## Matching an effective hole mass within crystals of space group Pnma

Target: an effective hole mass of 0.54 mₑ ± 0.10 mₑ, among 11 crystals of space group Pnma. Each effective hole mass is calculated individually with r2SCAN in VASP 6.6.1.

The table lists the band gap of each candidate, taken from earlier calculations.

| candidate | band gap (eV) |
|---|---|
| LaLuSe3 | 2.24 |
| Sr2Ge | 0.67 |
| RbPbBr3 | 3.22 |
| KBaI3 | 4.56 |
| SnS | 1.17 |
| Sc2Se3 | 0.51 |
| Ca2SiO4 | 4.75 |
| K2SnO3 | 2.87 |
| LaInO3 | 3.48 |
| KPbBr3 | 3.72 |
| Ca3GeS | 0.92 |

For crystals of space group Pnma, earlier results link a larger band gap to a larger effective hole mass in most cases. This trend guides which candidate is tried next.

1. The first candidate is Ca2SiO4, with an effective hole mass of 3.39 mₑ.
2. Too high. The next candidate, Ca3GeS, has a smaller band gap of 0.92 eV and gives 0.86 mₑ.
3. That is too high, so a crystal with a smaller band gap comes next: Sc2Se3, with a band gap of 0.51 eV. It gives 0.53 mₑ.

This crystal meets the target of 0.54 mₑ within tolerance, so the search stops.